## On finding a specified formation energy among crystals that contain potassium

This section searches 10 crystals that contain potassium for a formation energy of −0.73 eV/atom within 0.07 eV/atom, calculating one candidate at a time with PBEsol in VASP 6.6.1.

For each candidate, the table below gives the volume per atom obtained in previous calculations.

\begin{tabular}{lrr}
\hline
candidate & structure & volume per atom (Å³) \\
\hline
K3Ag & Cu3Au type & 44.5 \\
KNa5Sb2O8 & P2 & 13.0 \\
KCdHCO3 & P-6m2 & 13.3 \\
K2ZnC2O6 & R-3m & 12.0 \\
RbK3ZnP2 & R3m & 34.4 \\
K2HfMoO6 & P4/mmm & 12.9 \\
KPtS6I & P312 & 26.9 \\
KAg2AsO4 & I-42m & 15.1 \\
K4Li4Se3S & I4mm & 23.1 \\
KEuPt2As2 & P-3m1 & 23.6 \\
\hline
\end{tabular}

Among crystals that contain potassium, a larger volume per atom has mostly gone with a higher formation energy in earlier results, and the choice is made accordingly.

Starting with KAg2AsO4, one obtains −1.03 eV/atom. Being below the target, the result points to a crystal with a larger volume per atom. For K4Li4Se3S, with 23.1 Å³, the calculation gives −1.23 eV/atom. The result for K4Li4Se3S moved away from the target, contrary to the rule of thumb, so the volume per atom alone does not determine the outcome. The search continues. Since the value is too low, the search moves to a larger volume per atom and takes KPtS6I (26.9 Å³), which yields 0.05 eV/atom. The last two results, connected by a straight line, point to a volume per atom of about 24.6 Å³. The next candidate is therefore KEuPt2As2, whose volume per atom of 23.6 Å³ is closest. Its result is −0.75 eV/atom. With −0.75 eV/atom, KEuPt2As2 satisfies the target, and the search is complete after four runs.